Suppose we need Hf2GeO6 (C222) with a strain normal to the plane of -2.632 %, within 0.300 %. Which biaxial strain in the (100) plane achieves this? Calculations with PBE in VASP will tell. Calculations are available only at the following settings: -2, -1, +1 and +2 %.

We begin at +1 % and obtain -1.371 %.

Physics tells us that a crystal that is stretched in a plane usually gets thinner across it. With the current value too high, the search moves to +2 %, which gives -2.736 %. Here the result meets the target within the tolerance, and the search is complete after two runs.